## Strain along [1-100] under uniaxial stress as a control on the density of TiMoCN (P3m1)

Calculations with AM05 in SIESTA are used to determine the strain along [1-100] under uniaxial stress at which TiMoCN (P3m1) has a density of 7.015 g/cm³, to within 0.004 g/cm³. It should be kept in mind that the calculations were restricted to -1, -0.5, 0, +0.5 and +1 %.

Starting at 0 %, the result is 7.039 g/cm³.
The current value is too high, and the physics offers a clear guide here: stretching a crystal usually lowers its density. Following this, the search turns to +0.5 %, where the value is 7.018 g/cm³.
That result is close enough to the target, so no further runs are needed. In total the search took two runs.